Which of 9 crystals with the zinc-blende structure has a mean nearest-neighbour distance of 2.6340 Å, within 0.0100 Å? We answer this by calculating the mean nearest-neighbour distance of one candidate after another with SG4 in VASP 6.6.1. The mean atomic mass, known beforehand for all candidates, is given in the table below.

| candidate | mean atomic mass (u) |
|---|---|
| GaAs | 72 |
| InSb | 118 |
| AlAs | 51 |
| MgTe | 76 |
| HgTe | 164 |
| HgS | 116 |
| InAs | 95 |
| HgSe | 140 |
| ZnTe | 96 |

The choice of candidates follows a trend from earlier results for crystals with the zinc-blende structure: a higher mean atomic mass mostly comes with a larger mean nearest-neighbour distance.

The calculation begins with GaAs and yields 2.4468 Å.

To raise the result, we select InSb, with a higher mean atomic mass of 118 u. Its value is 2.8210 Å.

Linear estimation from the last two results points to a mean atomic mass of about 95 u. We take InAs, whose mean atomic mass of 95 u is the closest available, and obtain 2.6345 Å.

The search is thus complete after three runs, with this crystal as the result.